Finding the biaxial strain in the (001) plane that gives Zr2HfTiSi4 (Pm) a desired mean nearest-neighbour distance

Using UPET with PET-OMAD-S, we looked for the biaxial strain in the (001) plane at which Zr2HfTiSi4 (Pm) attains a mean nearest-neighbour distance of 2.5474 Å, accepting results within 0.0020 Å. Runs are available at -3, -2, -1 and 0 % and at no other settings.

A first run at −3 % returns 2.5016 Å. The value so far is too low. Since stretching a crystal usually moves its atoms apart, the next run moved to −1 %, which gave 2.5332 Å.

The linear estimate based on the last two runs is about −0.1 %. Running at 0 %, the nearest setting on offer, gives 2.5475 Å. This is close enough to 2.5474 Å to satisfy the tolerance, and the search stops at this point.